For AlSb (zinc blende), I look for the strain along [111] under uniaxial stress at which the volume per atom comes to 29.58 Å³, within 0.02 Å³, using PBEsol in VASP. The available runs cover 0, +0.75, +1.5 and +2.25 %, with nothing in between.

The first run, at 0 %, gives 29.34 Å³. The value so far is too low. Since stretching a crystal usually gives it more volume, I move to +1.5 %, which gives 29.58 Å³. It falls within the tolerance, which ends the search after two runs.